This entry documents a search among 13 crystals that contain germanium for a band gap of 4.8 eV (tolerance 0.2 eV), evaluating candidates individually with GLLB-SC in GPAW. Before the present calculations, each structure was relaxed with PBEsol.

For every candidate, the mean atomic mass is available in advance, as shown here.

| candidate | structure | mean atomic mass (u) |
|---|---|---|
| Si5Ge3 | P-43m | 45 |
| SiGe5N8 | Pm | 36 |
| GeO2 | Pbcn | 35 |
| GeO2 | I-42d | 35 |
| GeSnO4 | Pmn2_1 | 43 |
| SiGeO4 | P6_3mc | 27 |
| HfTiGe2O8 | Pm | 42 |
| Ge2SiN4 | Imma | 33 |
| Ti4PdPt3Ge4 | P-43m | 98 |
| CdGeN2 | R-3m | 53 |
| Si2GeN4 | Cc | 26 |
| Si5GeN8 | F-43m | 23 |
| Si5Ge6Sn | Cm | 58 |

Earlier results for crystals that contain germanium show that those with a higher mean atomic mass mostly have a smaller band gap. This guides the choice of the next candidate.

SiGeO4 is taken first. Its band gap comes out as 7.2 eV. To bring the result down, a crystal with a higher mean atomic mass is chosen, namely Si5Ge3 at 45 u, and it yields 0.8 eV. Too low, so the search moves to a lower mean atomic mass. Ge2SiN4 (Imma), with 33 u, gives 4.1 eV. The search ended without a match. Taken together, the results so far and the search rule place the wanted crystal at a mean atomic mass between 27 u and 33 u, but none of the untried candidates falls in that range. The closest result was that of Ge2SiN4 (Imma), at 4.1 eV.